Among 12 crystals that contain nickel, the task is to identify a crystal whose density equals 10.8 g/cm³ within 0.2 g/cm³. Each candidate in turn is calculated with SevenNet-0 in SevenNet 0.13.0. For all candidates the mean atomic mass is available in advance, as shown below.

```
candidate	mean atomic mass (u)
Co5Ni4Pd (P3m1)	64
MnFe2NiPt2 (P4/mmm)	103
CdNi3N (Pm-3m)	60
Fe2CoNi3Pt2 (Pmmm)	92
FeNi2 (Cmmm)	58
Hf3Ni2Si3 (Cmcm)	92
Ni8Si7Ge (Pm)	46
CeNiAs (P6_3/mmc)	91
BaLaNi2O6 (P4/mmm)	49
FeNi3Si2 (P-3m1)	48
Co2NiCu4Pt (P4mm)	78
Ni3Ir (Pmm2)	92
```

For crystals that contain nickel, it is known from earlier results that the mean atomic mass and the density mostly rise together: those with a higher mean atomic mass tend to have a higher density. This served as a guide in choosing.

For Fe2CoNi3Pt2, the first candidate, the density is 12.3 g/cm³.

Since the result lies above the target, the next candidate should have a lower mean atomic mass. This is Co2NiCu4Pt, with 78 u, and its calculation gives 10.9 g/cm³.

Since this lies within the tolerance, the crystal in question is the one sought, and the search stops after two runs.